## Looking among crystals of space group P3m1 for a given density

Aim: find which of 9 crystals of space group P3m1 reaches a density of 4.91 g/cm³, give or take 0.08 g/cm³. Method r2SCAN+D3(BJ), program VASP, one crystal at a time.

For all candidates the mean atomic mass is known beforehand, as listed here:

| candidate | mean atomic mass (u) |
|---|---|
| Al2GaBi3 | 125.10 |
| Al2SeS | 41.25 |
| VGe2Sb | 79.49 |
| Nb3ReSe4S4 | 75.75 |
| Sn4SeS7 | 64.85 |
| GeSnSe3S | 76.72 |
| ZrSnSe2S2 | 72.00 |
| BiTeI | 154.49 |
| Ga2In2Se3S | 79.76 |

In earlier results for crystals of space group P3m1, mean atomic masses and densities mostly rise together, a higher mean atomic mass with a higher density. That guides which candidate I try.

I begin with Sn4SeS7 and get 4.61 g/cm³.

The result is too low. Next is ZrSnSe2S2, with a mean atomic mass of 72.00 u, which is higher. It gives 4.92 g/cm³.

It matches 4.91 g/cm³ within the tolerance, so this is the crystal I wanted.